This search concerned the pressure needed for BP (wurtzite) to reach an isotopically pure lattice thermal conductivity at 300 K of 594.30 W/(m K), within 6.00 W/(m K). The isotopically pure lattice thermal conductivity at 300 K was calculated with PBEsol, using ABINIT 10.8.3. The calculations were restricted to the settings 0, 1.5, 3 and 6 GPa, and no other values were accessible.

The search began at 1.5 GPa, which gave 506.49 W/(m K).
Too low a value had been obtained, and with only one run the direction was unclear. At 6 GPa, the second run gave 596.21 W/(m K).
This was within the tolerance, and the search ended there.
According to an interpolation between the runs, exactly 594.30 W/(m K) corresponded to about 5.90 GPa.